## Setting the lattice parameter c of TiSiSn2O8 (P3m1) by varying the pressure

Using rigid-ion Morse in LAMMPS 22 Jul 2025, we search for the pressure at which the lattice parameter c of TiSiSn2O8 (P3m1) equals 9.575 Å, give or take 0.006 Å. Calculations are available only at 0, 1, 2, 3 and 4 GPa, so the answer has to be one of these settings.

A first calculation at 0 GPa yields 9.671 Å. 2 GPa is the next choice: the value is too high, and pressure usually shortens the lattice parameters. It yields 9.607 Å. A linear estimate based on the last two results gives about 3.0 GPa. The closest setting available is 3 GPa, and there the result is 9.577 Å. We have thus reached 9.575 Å within the tolerance, and the search finishes here.

The complete sequence of runs is set out in the following table.

| pressure (GPa) | c (Å) |
|---|---|
| 0 | 9.671 |
| 2 | 9.607 |
| 3 | 9.577 |